Among 10 crystals of space group Cm, the task is to identify a crystal whose formation energy equals -0.541 eV/atom within 0.100 eV/atom. Each candidate in turn is calculated with r2SCAN+D3(BJ) in the unnamed plane-wave code.

The following table gives the mean atomic mass of each candidate, which is known beforehand.

```
candidate,mean atomic mass (u)
AlGa2Tl3TeSe5,109
AlGa2In3N6,50
NaTi2HO5,22
NbReMoS6,63
Bi4TeSe5,136
NaZr2HO5,32
GaInAsP,73
Hf3SeS5,86
NbWSe2S2,83
NaHf2HO5,51
```

The choice was guided by a trend seen in earlier results for crystals of space group Cm, namely that a higher mean atomic mass mostly comes with a higher formation energy.

The first candidate is NaHf2HO5, and its formation energy comes out as -2.893 eV/atom. Since the result lies below the target, the next candidate should have a higher mean atomic mass. This is AlGa2Tl3TeSe5, with 109 u, and its calculation gives -0.476 eV/atom. The result agrees with the target of -0.541 eV/atom within the tolerance, and the search among the crystals ends here.